The pressure is sought at which the lattice parameter a of Ge3C5 (Cm) reaches 12.036 Å, within 0.050 Å. This is answered by calculations with rev-vdW-DF2 in VASP. Only the settings 0, 1.5, 3 and 6 GPa are available for runs.

At 1.5 GPa, a first value of 11.928 Å is obtained.

0 GPa is chosen next. The reason is that the current value is too low and pressure usually shortens the lattice parameters. The run at 0 GPa gives 12.196 Å. The target of 12.036 Å is bracketed by 0 GPa and 1.5 GPa. These settings are neighbours, so nothing lies between them. Neither result is within the tolerance. 1.5 GPa gives the closest value, 11.928 Å. The estimate from a straight line between the two is about 0.9 GPa.